Selecting one of the crystals that contain barium by its effective electron mass

The task is to find, among 8 crystals that contain barium, one with an effective electron mass of 0.960 mₑ ± 0.010 mₑ. Candidates are calculated one by one with PBE+D3(BJ) in GPAW 26.7.0. For each candidate, the minimum direct gap is already known from earlier calculations. The values follow.

```
candidate	structure	minimum direct gap (eV)
BaSnF4	P4/nmm	3.5
BaPbF4	P4/nmm	4.1
BaCO3	R3m	4.7
BaGeCO	P3m1	1.1
BaLiTeF	P4/nmm	2.6
Ba2SnPbF8	P4mm	3.4
BaMg2As2	P-3m1	1.5
BaMg2P2	P-3m1	1.7
```

For crystals that contain barium, earlier results link minimum direct gap and effective electron mass. A larger minimum direct gap usually comes with a larger effective electron mass. The next candidate is chosen on this basis.

The first candidate is BaMg2P2. Its effective electron mass comes out at 0.388 mₑ.

That is too low. The next candidate has a larger minimum direct gap. It is BaCO3, at 4.7 eV, and it gives 0.960 mₑ.

This is the crystal that was sought. The search ends.